The task: find the biaxial strain in the (111) plane that gives LuAu (CsCl type) a mean nearest-neighbour distance of 2.9897 Å, within 0.0030 Å. We calculate with r2SCAN in GPAW 26.7.0. We can run the calculation only at -3, -2, -1 and 0 %.

We start at 0 %. The result is 3.0357 Å.

Our current result is too high. Because stretching a crystal usually moves its atoms apart, we choose -2 % next. That run gives 2.9891 Å.

We are within the tolerance now, and the search stops after two runs.